Adjustment of strain along [0001] under uniaxial stress to reach a prescribed maximum zone-centre phonon frequency without LO shift for MgZnO2 (R-3m)

Sought is the strain along [0001] under uniaxial stress at which MgZnO2 (R-3m) has a maximum zone-centre phonon frequency without LO shift of 637.36 cm⁻¹, within 0.50 cm⁻¹. Calculations with r2SCAN in the unnamed plane-wave code are used. Results can be obtained at -2, -1, 0, +1 and +2 % and at no intermediate or additional settings.

The first run, at 0 %, gives 634.59 cm⁻¹.

Since the result is too low and one run does not show the direction, +1 % is tried next. The result is 632.07 cm⁻¹.

The linear estimate based on the last two runs is -1.1 %. Taking the nearest available setting, -1 %, yields 637.02 cm⁻¹.

Since the target is reached within the tolerance, the search is complete.